# Searching crystals of space group R3m that contain antimony for a target transverse speed of sound

Which of 13 crystals of space group R3m that contain antimony has a transverse speed of sound of 2.53 km/s, within 0.06 km/s? The transverse speed of sound is determined for one candidate at a time with UPET using PET-OMat-S.

Earlier calculations provide the volume per atom for every candidate, as summarised below.

```
candidate       volume per atom (Å³)
Al2Ga2Sb3As                     28.4
NaSbSeS                         24.9
Ga4In4Bi3SbAs4                  31.1
Ga5SbAs3P                       24.4
SrSbH                           26.8
In5Sb4As                        35.2
SrTiNi2Sb2                      21.6
Al3InSb3As                      29.9
Al5SbAs3P                       24.2
B5SbAs3P                        14.4
Mn2NiAgSb2                      19.8
LiMn2NiSb2                      18.1
In5SbAs3P                       30.3
```

Since earlier results for crystals of space group R3m that contain antimony show that those with a larger volume per atom mostly have a lower transverse speed of sound, the volume per atom of each candidate offered a guide to where its transverse speed of sound would lie.

1. The first calculation, for In5SbAs3P, returns 2.12 km/s.
2. As the result falls short of the target, the search turns to a crystal with a smaller volume per atom, namely SrSbH (26.8 Å³), and obtains 1.81 km/s.
3. With SrSbH the search moves away from the target, which indicates that the volume per atom alone does not decide the outcome. Since the target is undershot, the next candidate is SrTiNi2Sb2, whose volume per atom is smaller at 21.6 Å³, and it returns 2.56 km/s.

This crystal is therefore the one that was sought, and the search ended there.